### Screening films with (11-20) faces for a target electron affinity

Among 11 films with (11-20) faces, we search for one with an electron affinity of 2.050 eV within 0.080 eV, calculating each candidate separately with PBEsol in VASP 6.6.1.

Earlier calculations give the following values of band gap for the candidates.

| candidate | crystal structure | film | band gap (eV) |
|---|---|---|---|
| In5Sb2As3(11-20) | R3m | 6.6 Å | 0.266 |
| InCuO2(11-20) | R-3m | 6.6 Å | 0.365 |
| Al5As3P2(11-20) | R3m | 7.9 Å | 1.111 |
| SiC3(11-20) | R3m | 4.2 Å | 0.493 |
| ZnCdSeS(11-20) | P3m1 | 8.1 Å | 1.975 |
| Si9C(11-20) | R3m | 3.7 Å | 0.627 |
| Na5BrCl4(11-20) | R-3m | 4.0 Å | 4.291 |
| Mg2Zn3Se2S3(11-20) | R3m | 7.9 Å | 2.574 |
| BiSb(11-20) | R3m | 6.7 Å | 0.181 |
| ZnCdHgS3(11-20) | P3m1 | 8.0 Å | 1.453 |
| HfSiC2(11-20) | P3m1 | 10.1 Å | 1.358 |

Since earlier results for films with (11-20) faces show that a larger band gap mostly comes with a smaller electron affinity, the band gap serves as a guide.

To start, we take Si9C(11-20), which gives 4.565 eV.

Too high, then. Next is Na5BrCl4(11-20), whose band gap of 4.291 eV is larger, and it yields 2.017 eV.

With this crystal the search ends after two runs.